**Worked exercise: finding the strain along [010] under uniaxial stress that gives TaNbMo2S8 (Pm) a chosen volume per atom**

We want the strain along [010] under uniaxial stress at which TaNbMo2S8 (Pm) has a volume per atom of 18.366 Å³. A deviation of up to 0.020 Å³ is acceptable. The calculations use r2SCAN+D3(BJ) in the unnamed plane-wave code. Runs are possible only at the settings -3.6, -2.4, -1.2 and 0 %.

A first calculation at −3.6 % yields 18.071 Å³. The value so far is too low. We know that stretching a crystal usually gives it more volume. This tells us which side to search. The next setting is −1.2 %, and it gives 18.368 Å³. The tolerance is met. The search took two runs.